### Finding the biaxial strain in the (001) plane that gives CoCu3Pt3 (Imm2) a desired density

For CoCu3Pt3 (Imm2), the biaxial strain in the (001) plane is sought at which its density comes to 15.07 g/cm³, within 0.02 g/cm³, by means of PBEsol calculations performed with VASP. Calculations are available only at 0, +0.75, +1.5 and +2.25 %, so the answer can be given only in terms of these settings.

The search begins at 0 %, where the calculation yields 15.18 g/cm³. The present value is too high. Given that stretching a crystal usually lowers its density, the appropriate step is towards +1.5 %, and the run at that setting returned 14.97 g/cm³.

A linear estimate from the two latest runs gives about +0.79 % for the target, and the nearest available setting, +0.75 %, produces 15.08 g/cm³. The result is thus within the tolerance, which concludes the search after three runs.